We determine the biaxial strain in the (010) plane at which the minimum direct gap of Zn2SiGeP4 (Pc) reaches 1.275 eV to within 0.020 eV, using PBEsol calculations performed with SIESTA. In the present work, only the settings 0, +1.2, +2.4 and +3.6 % were accessible to calculation.

At +3.6 %, the first result is 0.898 eV.

A result that is too low at the outermost setting leaves only one direction open. The subsequent run therefore used +2.4 %, for which the value was 1.014 eV.

From a linear estimate through the last two points, the target is expected near -0.3 %. We therefore run at 0 %, the closest available setting, and obtain 1.276 eV.

This value lies within the tolerance, and the search therefore ends after three runs.